Determination of the biaxial strain in the (001) plane that yields a target volume per atom in ZnCdTeSe (Pm)

Using LAMMPS at the Stillinger-Weber level, we search for the biaxial strain in the (001) plane at which the volume per atom of ZnCdTeSe (Pm) equals 27.28 Å³ within 0.07 Å³. Runs could be performed exclusively at -2, -1, 0, +1 and +2 %, and no intermediate settings were considered.

The search starts at 0 % and returns 27.97 Å³. The current value is too high. As stretching a crystal usually gives it more volume, the appropriate next setting is -1 %, for which the calculation returned 27.64 Å³. A straight line through the last two runs reaches the target at approximately -2.1 %. The nearest available setting, -2 %, gives 27.31 Å³. The result agrees with the target of 27.28 Å³ within the tolerance, which concludes the search.

The runs described above are listed below in the order in which they were carried out.

\begin{tabular}{lr}
\hline
strain (\%) & volume per atom (Å³) \\
\hline
0 & 27.97 \\
-1 & 27.64 \\
-2 & 27.31 \\
\hline
\end{tabular}